In this exercise we ask at which biaxial strain in the (001) plane the volume per atom of HgBr2 (P4_2/nmc) reaches 32.398 Å³, within 0.030 Å³. We answer it with PET-MAD-S 1.6+D3(BJ) calculations in UPET 0.3.1. The available settings are limited to -3, -2, -1 and 0 %.

We start at 0 %. The result is 32.863 Å³.
The current value is too high, and stretching a crystal usually gives it more volume. Both together point to -2 % as the next setting. Running it gives 32.382 Å³.
This is within the tolerance, so the search ends here.
An interpolation between the runs shows that exactly 32.398 Å³ would come at about -1.93 %.